This experiment searches 11 films with (110) faces for an ionisation energy of 5.847 eV, allowing 0.070 eV either way. Each candidate is calculated separately with PBEsol, using Quantum ESPRESSO. Earlier calculations give the mean nearest-neighbour distance for every candidate, as the following table shows.

```
candidate,crystal structure,film,mean nearest-neighbour distance (Å)
GaN(110),zinc blende,8.0 Å,1.9020
InN(110),zinc blende,7.1 Å,2.0985
TiTaO4(110),I4_1md,9.5 Å,1.8996
Sc3Ga2N5(110),I4/mmm,6.6 Å,2.1191
Ba2MgSO6(110),Fm-3m,8.2 Å,1.9420
LiInO2(110),I4_1/amd,6.1 Å,1.9387
BeTe(110),zinc blende,11.9 Å,2.3963
GaP(110),–,"10 Å, P at the surface",2.3357
Li2SiO3(110),Cmc2_1,9.3 Å,1.7000
InP(110),–,"8 Å, P at the surface",2.5207
Ba2AgSb(110),Heusler,8.7 Å,3.4699
```

A guide for the search comes from earlier results for films with (110) faces. Within this group, a larger mean nearest-neighbour distance mostly goes with a lower ionisation energy. InP(110) is calculated first, and its ionisation energy is 5.226 eV. Since the value is too low, the next crystal should have a smaller mean nearest-neighbour distance. The choice is Sc3Ga2N5(110), at 2.1191 Å, and it yields 3.984 eV. Sc3Ga2N5(110) takes the value further from the target, not closer, which shows that the mean nearest-neighbour distance is only part of the picture. The search carries on. Since the value is too low, the next crystal should have a smaller mean nearest-neighbour distance. The choice is Li2SiO3(110), at 1.7000 Å, and it yields 5.818 eV. The result matches the target of 5.847 eV within the tolerance, and this crystal is the one sought. The search ends after three runs.